Selecting one of the crystals that contain antimony by its volume per atom

The task is to find, among 10 crystals that contain antimony, one with a volume per atom of 30.2 Å³ ± 0.5 Å³. Candidates are calculated one by one with PBE in the unnamed plane-wave code. The mean atomic mass of each candidate is listed below. These values are already known.

| candidate | mean atomic mass (u) |
|---|---|
| Sb2As2C (P6_3/mmc) | 81 |
| BeSb (WC type) | 65 |
| Ge2Sb2Te5 (Cm) | 114 |
| InSb (P3_121) | 118 |
| Sb2P3H (P6/mmm) | 56 |
| Ga2TlBSb4 (Cm) | 105 |
| AlB2Sb3 (P6/mmm) | 69 |
| InSb2As3 (Fd-3m) | 97 |
| SbS3 (Cu3Au type) | 54 |
| Sb2Se3 (P-3m1) | 96 |

Earlier results on crystals that contain antimony give a trend. Where the mean atomic mass is higher, the volume per atom is mostly larger. The choice of candidate follows it.

1. The first calculation, for Sb2P3H, gives 20.4 Å³.
2. Since this falls short of the target, the search moves to a higher mean atomic mass. Sb2Se3 has 96 u and gives 30.3 Å³.

This is the crystal that was sought. The search ends.